The task is to find the biaxial strain in the (010) plane at which TaNbO5 (P2/m) has a mean nearest-neighbour distance of 1.9501 Å, to within 0.0002 Å. I use PBEsol in VASP 6.6.1 for the runs. The available settings are -1.5, -1, -0.5 and 0 %. I cannot run the calculation at any other value.

The first run, at 0 %, gives 1.9505 Å. So far the result has been too high. Stretching a crystal usually moves its atoms apart, which is why I chose -1 % for the next run. The result was 1.9444 Å.

The target is between what -1 % and 0 % gave, so I go to -0.5 % in between and get 1.9500 Å. That is within the tolerance, so the search stops here.